At which biaxial strain in the (100) plane does the minimum direct gap of K2PdCl4 (P4/mmm) come to 1.566 eV, within 0.004 eV? This is answered with PBEsol in SIESTA 5.4.2. The geometry of each crystal was relaxed beforehand, using r2SCAN. Runs are available only at 0, +1.2, +2.4 and +3.6 %.

The first setting is 0 %. It gives 1.477 eV. The opening run used the extreme setting at one end. Its result was too low. So the search moves inward to +1.2 %. This gives 1.506 eV.

A linear estimate from the last two runs puts the target near +3.7 %. The closest available setting is +3.6 %, which gives 1.564 eV. The target is met at +3.6 %, with 1.564 eV. In total, three runs were made.